Using VASP with HSE06, we go through 15 films with (100) faces, one at a time, to find an ionisation energy of 8.682 eV within 0.200 eV. We took structures that had already been relaxed with PBEsol.

Here is the band gap of each candidate, as found in earlier calculations.

| candidate | crystal structure | film | band gap (eV) |
|---|---|---|---|
| LaTeF(100) | P4/nmm | 6.4 Å | 1.604 |
| TiO2(100) | P4_2/mnm | 11.5 Å | 3.600 |
| CdPbS2(100) | Pmn2_1 | 3.9 Å | 2.149 |
| Al6SbAsP4(100) | – | 8 Å, Sb at the surface | 1.920 |
| Ga5Sb3As2(100) | – | 8 Å, As at the surface | 1.353 |
| MgZnO2(100) | Pmmn | 7.5 Å | 2.120 |
| Ga3Sb2As(100) | Imm2 | 8.4 Å | 1.368 |
| GeO2(100) | P4_32_12 | 10.0 Å | 4.984 |
| SiGe5(100) | Imm2 | 4.0 Å, H-capped | 2.793 |
| BaCdAsF(100) | P4/nmm | 10.9 Å | 1.492 |
| ZnCd2SeS2(100) | Imm2 | 6.1 Å | 2.871 |
| BaAl2Te4(100) | I422 | 12.7 Å | 2.560 |
| GeSnO4(100) | Cmmm | 9.7 Å | 2.017 |
| AlInBAs3(100) | Imm2 | 3.8 Å | 1.280 |
| Cs3H3Br2F4(100) | – | 9 Å, Br at the surface | 5.289 |

Earlier results give us a hint for films with (100) faces. Those whose band gap is larger mostly have an ionisation energy that is higher, so we pick candidates with that in mind.

The search begins with GeO2(100), which gives 9.656 eV.

With the result above the target, the next choice is TiO2(100), which has a smaller band gap of 3.600 eV. Its result is 8.668 eV.

This is close enough, so the search ends with this crystal after two runs.